The aim is to find the biaxial strain in the (001) plane at which HgCdSe2 (P-4m2) has a mean nearest-neighbour distance of 2.7329 Å, within 0.0005 Å. The mean nearest-neighbour distance is calculated with revPBE in SIESTA. Calculations are available only at -1, -0.5, 0, +0.5 and +1 %.

A first calculation at 0 % gives 2.7300 Å. It is known that stretching a crystal usually moves its atoms apart. With the value so far too low, the search moves to +0.5 %, which yields 2.7326 Å. With this result inside the tolerance, the search is complete after two runs.